For Li2O (antifluorite), the biaxial strain in the (111) plane was sought at which the minimum direct gap equalled 5.2 eV to within 0.1 eV. All runs used PBEsol in Quantum ESPRESSO. The calculations could be set up at -1.2, 0, +1.2 and +2.4 % and at no other settings.

The search started at 0 %, which gave 5.4 eV. The first value was above the target. A probe at -1.2 % was made next and yielded 5.5 eV. A straight line through the last two runs reached the target at about +2.4 %. The nearest available setting was +2.4 %, which gave 5.0 eV. A straight-line estimate through the last two results gave roughly +1.0 %. Rounded to the nearest available setting, +1.2 %, this yielded 5.2 eV. This satisfied the target value, 5.2 eV, within the tolerance. The search was stopped after four runs.